The aim is to find the biaxial strain in the (0001) plane that brings the volume per atom of Hf6NiSb2 (P-62m) to 20.20 Å³, within 0.02 Å³. We answer this with PBEsol in VASP. The available settings are limited to -1, -0.5, 0, +0.5 and +1 %.

A first run at 0 % gives a value of 19.97 Å³. We know that stretching a crystal usually gives it more volume. As the present value is too low, the search continues with +1 % and obtains 20.19 Å³. The result meets the target of 20.20 Å³ within the tolerance, so the search stops after two runs.